The goal is a transverse speed of sound of 4.487 km/s, within 0.070 km/s. The candidates are 13 crystals of space group Amm2 that contain nitrogen. We calculate them one after the other with PET-OMAD-S, using UPET 0.3.1.

For every candidate, the mean atomic mass is known in advance. Here it is.

| candidate | mean atomic mass (u) |
|---|---|
| VW2CN2 | 76.44 |
| TaNb2V3N6 | 50.30 |
| TaW2CN2 | 98.11 |
| Sc6Al3GaN10 | 28.02 |
| TiTaNbN3 | 60.62 |
| Ca4InAuN2 | 62.51 |
| ZrNb3CN3 | 53.00 |
| HfTi3N2 | 58.35 |
| NbW2CN2 | 83.44 |
| Ta2WCN2 | 97.63 |
| TaVWN3 | 76.29 |
| Sc3Ta3AlGaN2 | 80.24 |
| ZrHfTi2N2 | 65.58 |

Earlier results for crystals of space group Amm2 that contain nitrogen show a pattern. Those with a higher mean atomic mass mostly have a lower transverse speed of sound. This guides our choice. The first candidate is Ca4InAuN2. The calculation gives 2.253 km/s. This falls short. We try Sc6Al3GaN10, with a lower mean atomic mass of 28.02 u. It gives 5.974 km/s. Too high. We move to a higher mean atomic mass and choose TiTaNbN3, whose mean atomic mass is 60.62 u. The result is 4.397 km/s. A linear estimate from the last two results gives a mean atomic mass of about 58.76 u. Among the crystals left, HfTi3N2 is nearest, at 58.35 u. It gives 4.023 km/s. The result for HfTi3N2 moved away from the target. This goes against the rule of thumb. So the mean atomic mass is not all that counts. We continue the search. As the result falls short of the target, the search moves to a lower mean atomic mass. The next candidate, TaNb2V3N6 (50.30 u), yields 4.532 km/s. This matches the target of 4.487 km/s. The search ends here.